Goal: find among 12 crystals of two elements a crystal whose longitudinal speed of sound is 6.671 km/s, within 0.100 km/s. Each candidate was calculated separately with PBEsol in Quantum ESPRESSO. Values of mean nearest-neighbour distance for all candidates were available from earlier calculations:

| candidate | structure | mean nearest-neighbour distance (Å) |
|---|---|---|
| SiSn | Pmma | 2.54 |
| HfW2 | cubic Laves | 2.82 |
| CsH | rock salt | 3.12 |
| CsH | CsCl type | 3.22 |
| SnO2 | rutile | 2.07 |
| Cu3Sn | Cu3Au type | 2.70 |
| AlAs | wurtzite | 2.46 |
| AgBr | rock salt | 2.84 |
| GaF3 | R-3c | 1.90 |
| CaCl2 | fluorite | 2.87 |
| SiS2 | P3_221 | 2.14 |
| HfO2 | fluorite | 2.17 |

The choice followed earlier results for crystals of two elements, in which a larger mean nearest-neighbour distance was mostly accompanied by a lower longitudinal speed of sound.

A first calculation for HfW2 gave 4.672 km/s. Since the result was too low, we chose HfO2, with a smaller mean nearest-neighbour distance (2.17 Å). Its result was 6.247 km/s. A linear estimate gave about 2.00 Å for the mean nearest-neighbour distance. The closest candidate left was SnO2, with 2.07 Å, and it came out at 6.701 km/s. The result was within the tolerance, and the search ended with this crystal.